This entry searches 9 crystals that contain lithium for an effective hole mass of 2.247 mₑ within 0.040 mₑ. Each candidate is calculated in turn with PBEsol in GPAW.

The table lists the band gap of every candidate, taken from earlier calculations.

| candidate | structure | band gap (eV) |
|---|---|---|
| Li2ZnSnS4 | I-4 | 2.15 |
| Li3Sb | P6_3/mmc | 0.42 |
| Li3PS4 | Pmn2_1 | 2.67 |
| Li9BiSb2 | Immm | 0.59 |
| LiAgS | Cmcm | 1.66 |
| LiMgF3 | Cmcm | 7.09 |
| Li2WSnS6 | R3 | 0.53 |
| NaLiSe2 | P6_3/mmc | 0.31 |
| Li6SbAs | Amm2 | 0.47 |

Within crystals that contain lithium, earlier data link a larger band gap with a larger effective hole mass in most cases. This guides the choice, and the rule is not applied beyond crystals that contain lithium.

Starting with NaLiSe2, the calculated effective hole mass is 0.647 mₑ. This is too low, so a crystal with a larger band gap is next: LiMgF3, with 7.09 eV. It gives 2.245 mₑ. With this result the crystal meets the target of 2.247 mₑ, after two runs in all.